Among 12 crystals that contain bismuth, one with a mean nearest-neighbour distance of 2.687 Å is sought. The tolerance is 0.020 Å. Calculations use PBEsol in SIESTA 5.4.2 and cover one candidate per run.

Known mean atomic masses of the candidates:

| candidate | mean atomic mass (u) |
|---|---|
| LaAl2BiO6 (Imm2) | 49.8 |
| SrAuBi (P6_3/mmc) | 164.5 |
| GaBi (rock salt) | 139.4 |
| NiBi (rock salt) | 133.8 |
| ScNiBi (half-Heusler) | 104.2 |
| In2Ni2Bi (P3m1) | 111.2 |
| Sr4Bi2PN (Amm2) | 101.7 |
| Al2BiAs (R3m) | 84.5 |
| SrBiIO2 (Cmcm) | 91.1 |
| BiSb (CsCl type) | 165.4 |
| Ca3BiN (Pm-3m) | 68.6 |
| NiPdBi2 (P-3m1) | 145.8 |

Guide for the search: earlier results for crystals that contain bismuth. In these, the mean nearest-neighbour distance is mostly larger where the mean atomic mass is higher. First, SrAuBi is tried. Its mean nearest-neighbour distance is 3.048 Å. Too high. The next pick is NiBi, whose mean atomic mass is lower, at 133.8 u. It gives 2.696 Å. This crystal matches the target of 2.687 Å. The search is complete after two runs.